**Finding the biaxial strain in the (0001) plane that gives In2SeS (P-6m2) a chosen effective hole mass**

The task: find the biaxial strain in the (0001) plane at which In2SeS (P-6m2) has an effective hole mass of 0.312 mₑ, within 0.007 mₑ. We calculate with r2SCAN+D3(BJ) in GPAW. Runs are available at -2, -1, 0, +1 and +2 % and at no other setting, so the answer must be one of these.

We begin at -2 %, which gives 0.342 mₑ. Our first choice is the setting at one end of the range, and the result is too high. Only one side is left to search. We continue with 0 %, which gives 0.281 mₑ.

We fit a straight line to the last two runs and read off about -1.0 %. The run at -1 %, nearest to that, gives 0.312 mₑ. That value lies close enough to the target, 0.312 mₑ, and we stop after three runs.